**Minimum direct gap across crystals that contain sulfur: finding a match to the target**

Among 13 crystals that contain sulfur, I looked for one with a minimum direct gap of 2.611 eV (within 0.090 eV), calculating the candidates one after another with HSE06 in VASP. These calculations start from structures that had already been relaxed with r2SCAN.

Below are the candidates together with their mean atomic mass, which is known already.

| candidate | mean atomic mass (u) |
|---|---|
| LiTaS2 (P6_3/mmc) | 63.0 |
| Li2ScBiS4 (C2/m) | 49.5 |
| K2LiVS4 (Fddd) | 33.0 |
| HfBeAg2S4 (I-42m) | 66.4 |
| SnS2 (Fd-3m) | 60.9 |
| Cd6Te3Se2S (P3m1) | 103.9 |
| Zn5CdSe2S4 (P3m1) | 60.5 |
| LiAlS2 (P6_3/mmc) | 24.5 |
| Zn3TeS2 (I-4m2) | 64.6 |
| BaPdS3 (P6_3/mmc) | 68.0 |
| InAuS2 (I-42d) | 94.0 |
| CdHgSeS (P3m1) | 106.0 |
| ZnCu2GeS4 (I-4) | 49.2 |

In earlier results for crystals that contain sulfur, those with a higher mean atomic mass have mostly had a smaller minimum direct gap, and this guides the choice here.

Starting with LiTaS2, the calculation gives 1.249 eV. The value falls short, so the next choice is LiAlS2, whose mean atomic mass of 24.5 u is lower. Its result is 3.331 eV. A straight line through the last two results puts the target at a mean atomic mass of about 37.8 u. Of the remaining candidates, K2LiVS4 comes closest at 33.0 u, and it gives 2.592 eV. Since this meets the target value 2.611 eV, the search is finished.